## Search over biaxial strain in the (001) plane for a target density of Zn2Al3GaO8 (Cm)

Runs with MACE-MPA-0+D3(BJ) in MACE were carried out on Zn2Al3GaO8 (Cm) to find the biaxial strain in the (001) plane that gives a density of 4.70 g/cm³, within 0.01 g/cm³. Calculations can be carried out only at the following settings: -1.5, -0.75, 0, +0.75 and +1.5 %.

A first run was made at 0 %, giving 4.77 g/cm³. With the value so far being too high, the search is moved towards +0.75 %, because stretching a crystal usually lowers its density. This run gives 4.74 g/cm³. Drawing a straight line through the last two results gives about +1.75 % for the target. At +1.5 %, the nearest setting available, 4.70 g/cm³ was found. The result lies within the tolerance of the target, and no further runs are made. In total, three runs were required.